The aim is to find the strain along [001] under uniaxial stress at which the minimum direct gap of ScAlInN3 (Imm2) reaches 2.22 eV, within 0.01 eV. This is determined by a series of PBEsol calculations in GPAW 26.7.0. Within this study, a crystal can be evaluated at -1.5, -1, -0.5 and 0 % only.

The initial setting is 0 %. This gives 2.09 eV. The first run used the extreme setting, and the value it gave is too low. Only settings on one side of the range remain, so −0.5 % is tried next. It gives 2.13 eV. According to a linear estimate based on the last two runs, the target should be met at about −1.63 %. At −1.5 %, the nearest setting that can be used, the result is 2.22 eV. This is within the tolerance around the target, and no further runs are needed. The search required three runs in total.